This workflow looks for the share of Ti replaced by C that brings the formation energy of TiO2 (P6_222) to -1.5970 eV/atom, with a tolerance of 0.1000 eV/atom. The calculations use PBEsol in GPAW 26.7.0. No run can be made at settings other than 0, 33.3, 66.7 and 100 %.

The first run, at 33.3 %, gives -2.3342 eV/atom. The value so far is too low, but one run gives no direction. A second run at 66.7 % gives -1.5824 eV/atom.

This result is within the tolerance, so the search ends here. If the results are interpolated, the setting for exactly -1.5970 eV/atom comes out at about 66.1 %.